At what share of Se replaced by Te does the lattice parameter a of MgSe (rock salt) reach 5.590 Å, within 0.030 Å? We answer this with LAK calculations in VASP 6.6.1. The settings open to us are limited to 0, 16.7, 66.7, 83.3 and 100 %.

We started at 0 %, which gives 5.496 Å.

The opening run used the end setting and fell short. Only one side of the range is left to try, so the next run uses 66.7 %, giving 5.846 Å.

Drawing a straight line through the last two results suggests about 18 %. The nearest setting we can use is 16.7 %, giving 5.589 Å.

This is close enough to 5.590 Å, and the search ends after three runs.